For Si3Ge3SnC (Cm), we searched for the strain along [010] under uniaxial stress at which the volume per atom equals 20.518 Å³ to within 0.020 Å³, using PBE as implemented in SIESTA 5.4.2. Runs could be performed only at -1.5, -0.75, 0, +0.75 and +1.5 %.

The search begins at 0 %, with a result of 20.434 Å³. At this point the value is too low. It is known that stretching a crystal usually gives it more volume. Following this, we chose +0.75 %, which gives 20.529 Å³. That result lies within the tolerance, so the search stops after two runs. Between the runs, an interpolated estimate for exactly 20.518 Å³ is about +0.663 %.